Finding the biaxial strain in the (0001) plane that gives LiCoO2 (R-3m) a target volume per atom

For LiCoO2 (R-3m) we ask which biaxial strain in the (0001) plane gives a volume per atom of 7.978 Å³ within 0.020 Å³. The answer comes from a series of PBEsol calculations carried out in VASP. Only -1.5, -0.75, 0, +0.75 and +1.5 % can be chosen as settings for a run.

At 0 %, the starting point, the result is 7.891 Å³. The current value is too low, and since stretching a crystal usually gives it more volume, we choose +0.75 % for the next run. It yields 7.970 Å³. That is within the tolerance, and the search ends here.